Which of 16 crystals that contain carbon has an elastic constant C44 of 102 GPa, within 5 GPa? We calculate the elastic constant C44 one candidate at a time with SevenNet-l3i5 in SevenNet.

For each candidate, the formation energy is known from earlier calculations:

| candidate | formation energy (eV/atom) |
|---|---|
| Si9C (I-4m2) | 0.151 |
| HfWCN (P3m1) | -0.701 |
| Ta5AlSiC3 (R3m) | -0.590 |
| GaW3C (Pm-3m) | 0.247 |
| HfVSiC (R3m) | -0.683 |
| Hf2Ta3C5 (R-3m) | -0.824 |
| Nb4CN3 (Pm-3m) | -0.824 |
| HfW2C3 (P-3m1) | -0.273 |
| NbAlMoC (P-6m2) | -0.363 |
| NbMoCN (P4/mmm) | -0.363 |
| WMoC (I-4m2) | -0.047 |
| Hf4CrCN4 (R3m) | -1.324 |
| In2CO (R-3m) | 0.017 |
| TiGeC2 (P3m1) | 0.131 |
| TiC (rock salt) | -0.906 |
| Al4CN2O (I-42m) | -1.350 |

Among crystals that contain carbon, formation energy and elastic constant C44 mostly move in opposite directions: a higher formation energy tends to mean a lower elastic constant C44. This guides our choice.

The first candidate is TiGeC2. Its elastic constant C44 comes out as 42 GPa. The value is below the target. We move to a lower formation energy and try Ta5AlSiC3 (-0.590 eV/atom), which gives 101 GPa. This crystal fits, and the search is done after two runs.